The volume per atom of TiH (P4_2/mmc) versus the biaxial strain in the (001) plane, and where it meets the target

Here the goal is a volume per atom of 9.788 Å³ for TiH (P4_2/mmc), within 0.030 Å³, and the setting to vary is biaxial strain in the (001) plane. All runs use r2SCAN in VASP 6.6.1. As for the grid, it covers -2.4, -1.2, 0, +1.2 and +2.4 % and nothing in between, since no other settings could be run.

Starting at 0 %, the result is 9.926 Å³. So far the result is too high, and stretching a crystal usually gives it more volume. That points to -2.4 %, and running it gave 9.654 Å³.

The last two results, joined by a straight line, hit the target at roughly -1.2 %. So next is -1.2 %, giving 9.795 Å³. Close enough: the result is within tolerance, and three runs were needed in total.